I now ask what biaxial strain in the (001) plane brings the maximum zone-centre phonon frequency without LO shift of BaAg2Se2 (I4/mmm) to 149.3 cm⁻¹, allowing a tolerance of 0.8 cm⁻¹. To find out, I carried out a series of SevenNet-0 calculations in SevenNet. The available data are limited to the settings -2, -1, 0, +1 and +2 %.

The run at +2 %, with which I began, gives 137.9 cm⁻¹. I began at one end of the range of settings, and the result there was too low. All remaining candidates lie on the opposite side, so the second run uses 0 %. It gives 145.2 cm⁻¹. On a linear estimate from the last two runs, the target lies at about -1.1 %. The next run was therefore at -1 %, which is as close as the settings allow, and it gives 149.0 cm⁻¹. With this result inside the tolerance, no further runs are needed. The search took three runs.